At what biaxial strain in the (0001) plane does the density of Ti2AgSbO6 (R3) come to 5.24 g/cm³, within 0.01 g/cm³? To answer this, we ran calculations with PBE in VASP 6.6.1 at a sequence of settings. Only the settings -2.25, -1.5, -0.75 and 0 % were available for runs, and no values between them have been computed.

A first run at 0 % yielded 5.11 g/cm³. The value obtained so far was too low, and since stretching a crystal usually lowers its density, the search moved to −1.5 %, which gave 5.19 g/cm³. A linear estimate from the latest two points places the target at roughly −2.44 %, and the run at the nearest setting, −2.25 %, returned 5.24 g/cm³. This lies within the tolerance, so the search ended here after three runs.